This search covers 14 crystals that contain tin. The target is a band gap of 6.405 eV, with a tolerance of 0.100 eV, and I calculate the candidates singly with GLLB-SC in GPAW. Before these calculations, the structures had been relaxed with HSE06.

For every candidate I already have the mean atomic mass, given in this table.

| candidate | structure | mean atomic mass (u) |
|---|---|---|
| ZnSnAsP | I2_12_12_1 | 72 |
| Si3Sn3N8 | Imm2 | 39 |
| Mg2SiSnAs4 | I-4 | 62 |
| CaSnO3 | cubic perovskite | 41 |
| SnSe2 | I-42d | 92 |
| SnS | Pnma | 75 |
| Cu2ZnSnS4 | I-4 | 55 |
| SnO2 | rutile | 50 |
| Ca2SiSnP4 | I-4 | 44 |
| BaSnO3 | cubic perovskite | 61 |
| SrSnO3 | cubic perovskite | 51 |
| CaSn2O5 | C2/c | 45 |
| MgSnAs2 | I-42d | 73 |
| Li8SiSnO8 | Amm2 | 18 |

To choose the next candidate, I relied on earlier results for crystals that contain tin: in these, a higher mean atomic mass mostly comes with a smaller band gap.

First I calculated Cu2ZnSnS4, and the band gap is 1.371 eV.

The value is too low. So the next pick is Li8SiSnO8, whose mean atomic mass is lower, at 18 u. It gives 6.463 eV.

With this result, I have found the crystal I was looking for, after two runs.